Using BLYP+D3(BJ) in SIESTA 5.4.2, we search for the biaxial strain in the (0001) plane at which the band gap of Ga4Se3S (R3m) equals 0.413 eV, give or take 0.030 eV. Since calculations could be done at -1.6, -0.8, 0, +0.8 and +1.6 % only, the question must be answered among these values.

At −0.8 %, the starting point, the result is 0.705 eV. The result lies above the target, and the direction is not yet known, so we add a run at −1.6 %. It gives 0.883 eV. A straight line through the last two runs reaches the target at about +0.51 %. The nearest available setting is +0.8 %, which gives 0.396 eV. We have thus reached 0.413 eV within the tolerance, and the search finishes here.